Finding a target volume per atom among crystals that contain arsenic

Which of 11 crystals that contain arsenic has a volume per atom of 26.95 Å³, within 0.60 Å³? The volume per atom is calculated with PBE in VASP, one candidate at a time. Each candidate's mean atomic mass is known beforehand:

| candidate | structure | mean atomic mass (u) |
|---|---|---|
| La2Ga2SbAsP2 | Pmm2 | 84 |
| In4Sb2AsP | P-42m | 101 |
| In3As2N | P3m1 | 85 |
| In4SbAs2N | Pm | 93 |
| NbMoAs4 | C2/m | 81 |
| Ca2CoPd2As4 | I4/mmm | 72 |
| CsNiAs2Te7 | C2 | 112 |
| Tb2Ni12As7 | P-6 | 74 |
| Al3SbAs2 | P3m1 | 59 |
| AlIn7As6P2 | Pm | 84 |
| Mg3As2 | P-3m1 | 45 |

The choice is guided by a trend seen earlier for crystals that contain arsenic. Those with a higher mean atomic mass mostly show a larger volume per atom.

1. Candidate 1 is Tb2Ni12As7. The calculation gives 13.85 Å³.
2. Too low, so a higher mean atomic mass is wanted next. CsNiAs2Te7, with 112 u, gives 36.17 Å³.
3. Through the last two results a straight line suggests a mean atomic mass near 96 u. In4SbAs2N, at 93 u, is the nearest of the remaining candidates and gives 27.05 Å³.

This crystal is the one that was looked for, so the search stops here.